For In (I4/mmm), a work function of 3.95 eV is wanted, with a tolerance of 0.02 eV. The thickness of a film with (100) faces is changed from run to run, and the work function is calculated each time with PBEsol in VASP 6.6.1. It should be kept in mind that runs are possible at 5, 6.7, 8.4 and 10.1 Å and at no other settings.

First, the calculation is run at 10.1 Å, giving 3.87 eV. A value that is too low was found at the first setting, which lies at the edge of the available range. All remaining candidates are on one side of it. 8.4 Å is therefore chosen, and the result is 3.95 eV. The required accuracy has been reached, and the search is finished with two runs.